Which of 11 crystals of space group Immm reaches a formation energy of -2.483 eV/atom, within 0.100 eV/atom, is settled by calculation. With PBEsol in VASP 6.6.1, the candidates are treated one at a time.

Previous calculations provide the mean nearest-neighbour distance for all candidates. They are shown in the table that follows.

\begin{tabular}{lr}
\hline
candidate & mean nearest-neighbour distance (Å) \\
\hline
Ti2MoSnO8 & 1.98 \\
Ca2Mg2CdO5 & 2.20 \\
MoSn3O8 & 2.02 \\
K2PdO2 & 2.26 \\
InCd3 & 2.93 \\
Y3AsP2 & 2.81 \\
TiNb2VO8 & 1.98 \\
SrLa3Bi2 & 3.32 \\
Mn3Ga4 & 2.48 \\
Ta2VC3 & 2.16 \\
Al2GaN3 & 2.03 \\
\hline
\end{tabular}

Within crystals of space group Immm, earlier results show a larger mean nearest-neighbour distance mostly paired with a higher formation energy, and this is what guides the choice here.

First we calculate Y3AsP2, which gives -1.643 eV/atom. The result lies above the target. We therefore turn to a crystal with a smaller mean nearest-neighbour distance, namely Mn3Ga4 (2.48 Å), and obtain 0.010 eV/atom. Against expectation, Mn3Ga4 ends up further from the target. The mean nearest-neighbour distance is a guide, not a law, and the search continues. Since the value is too high, the next candidate is Ti2MoSnO8, with a smaller mean nearest-neighbour distance of 1.98 Å. Its result is -2.453 eV/atom. This crystal satisfies the search, which ends here after three runs.